### Finding a suitable maximum zone-centre phonon frequency without LO shift among crystals that contain calcium

This example searches 13 crystals that contain calcium for a maximum zone-centre phonon frequency without LO shift of 602.4 cm⁻¹, within 20.0 cm⁻¹. Using UPET 0.3.1 with PET-MAD-S 1.6, we calculate the candidates one by one. We begin with what is already known. Earlier calculations provide the mean nearest-neighbour distance for every candidate, and these values are collected here.

```
candidate    structure  mean nearest-neighbour distance (Å)
Sr2Ca2SiGe      Pmn2_1                                3.116
CaLiMg2         P4/mmm                                3.132
Ca3Hf3Pb2C2      P-4m2                                2.512
SrCaPt10        P6/mmm                                2.753
CsKCa2As2         Pmmm                                3.163
CaIn2O4         spinel                                2.201
CsKCa2Sb2         Pmmm                                3.352
CaGeCS            Pmm2                                2.190
Ca3NF3           Pm-3m                                2.395
CaScSiH          P-6m2                                2.395
CaZn2Cd3S6        P3m1                                2.453
CaZn2Si2          Imm2                                2.581
CaAu2SiS4         I222                                2.277
```

The choice is guided by earlier results for crystals that contain calcium. In these, a larger mean nearest-neighbour distance mostly comes with a lower maximum zone-centre phonon frequency without LO shift.

The search starts with CaAu2SiS4, which gives 496.6 cm⁻¹. That is too low, so the next candidate should have a smaller mean nearest-neighbour distance: CaGeCS, at 2.190 Å. It gives 626.6 cm⁻¹. A linear estimate from the two most recent results suggests a mean nearest-neighbour distance of roughly 2.206 Å. The closest candidate left is CaIn2O4, at 2.201 Å, which yields 601.0 cm⁻¹. This crystal therefore meets the target, and the search stops after three runs.